Calculations with HISS in the unnamed plane-wave code are carried out on 14 crystals that contain selenium, one at a time, to find one with a band gap of 1.46 eV, within 0.10 eV.

The mean atomic mass is already known for each candidate and is listed in the following table.

\begin{tabular}{lrr}
\hline
candidate & structure & mean atomic mass (u) \\
\hline
PtSe2 & Pa-3 & 117.67 \\
Zn2HgSe3 & I2\_12\_12\_1 & 94.71 \\
HgSe & wurtzite & 139.78 \\
Sn2Se3S & Fmm2 & 84.40 \\
NbSe & NiAs type & 85.94 \\
Bi2SeO2 & I4/mmm & 105.79 \\
ZnCu2GeSe4 & I-42m & 72.62 \\
ScZnCuSe3 & Cm & 68.47 \\
Cu2ZnSnSe4 & I-42m & 78.38 \\
Pb6Te3Se2S & Pmm2 & 151.33 \\
NiTeSe & P3m1 & 88.42 \\
Al2Ag2SeS3 & C2 & 55.61 \\
Ta2Se5 & Cmmm & 108.11 \\
LiGaSe2 & I-42d & 58.65 \\
\hline
\end{tabular}

The selection of candidates is guided by earlier results for crystals that contain selenium, in which a higher mean atomic mass mostly goes with a smaller band gap.

1. Starting with NbSe, the result obtained is 0.00 eV.
2. The value lies below the target. The search therefore moves to Al2Ag2SeS3, whose mean atomic mass of 55.61 u is lower, and obtains 3.51 eV.
3. From the last two results, a linear estimate indicates a mean atomic mass of approximately 73.32 u. The next candidate is therefore ZnCu2GeSe4 (72.62 u), with the result 1.42 eV.

This crystal is therefore the one sought, and the search ends after three runs.